### Search over share of Hf replaced by Ge for the target formation energy of Hf3N4 (I-43d)

At which share of Hf replaced by Ge does the formation energy of Hf3N4 (I-43d) reach -0.6971 eV/atom, within 0.0800 eV/atom? We answer this with r2SCAN+D3(BJ) calculations in the unnamed code. For this question, the workflow performs runs at 0, 33.3, 66.7, 83.3 and 100 % and at no intermediate setting.

Starting at 83.3 %, the calculation gives -0.3620 eV/atom.

Too high, and with only one run the right direction is unclear, so we probe 66.7 %, which returns -0.6501 eV/atom. The result matches the target of -0.6971 eV/atom within the tolerance, and the search stops after two runs.